### Films that contain silicon: looking for a suitable density of states near the Fermi level

The question was which of 10 films that contain silicon has a density of states near the Fermi level of 0.94 states/eV per atom, to within 0.03 states/eV per atom. I calculated the density of states near the Fermi level for one candidate at a time with LDA in CP2K.

From earlier calculations, the mean nearest-neighbour distance of each candidate is as follows:

| candidate | crystal structure | film | mean nearest-neighbour distance (Å) |
|---|---|---|---|
| AlNi4Si3(001) | – | 11 Å, Al at the surface | 2.2455 |
| Si2Sn(110) | I4_1/amd | 8.7 Å | 2.4633 |
| Zr3Si2(100) | P4/mbm | 7.1 Å | 2.5879 |
| ZrCo2Si2(100) | I4/mmm | 5.6 Å | 2.2979 |
| Co2SiSn3(101) | – | 8 Å, Si at the surface | 2.4273 |
| SiSn2(110) | – | 12 Å, Si at the surface | 2.7917 |
| Ni3Si2Ge(100) | – | 8 Å, Ge at the surface | 2.2700 |
| TiSiGe(001) | C2/c | 6.5 Å | 2.5454 |
| NiSi(001) | P2_13 | 11.2 Å | 2.2812 |
| TiVSi4(110) | F222 | 4.0 Å | 2.4693 |

Among films that contain silicon, a larger mean nearest-neighbour distance usually goes with a higher density of states near the Fermi level, at least in earlier results. That steered which candidates I picked.

First up was NiSi(001), at 0.32 states/eV per atom.

That is too low, so the next candidate had a larger mean nearest-neighbour distance: TiSiGe(001), at 2.5454 Å. It gave 0.95 states/eV per atom.

So this is the crystal in question, and the search ended after two runs.